# AlIn2As3 (P3m1): strain along [11-20] under uniaxial stress required for a specified mean nearest-neighbour distance

For AlIn2As3 (P3m1), the strain along [11-20] under uniaxial stress is varied until the mean nearest-neighbour distance reaches 2.5592 Å within 0.0007 Å. All runs use MACE-MPA-0 in MACE 0.3.16. The set of permitted settings is limited to -3.6, -2.4, -1.2 and 0 %.

A first calculation at 0 % gives 2.5690 Å.
It is known that stretching a crystal usually moves its atoms apart. As the value so far is too high, -1.2 % is the appropriate next setting. It yields 2.5641 Å.
Drawing a straight line through the last two results puts the target near -2.4 %. The next run uses -2.4 % and gives 2.5596 Å.
The search ends at -2.4 %, where the result of 2.5596 Å is within the tolerance.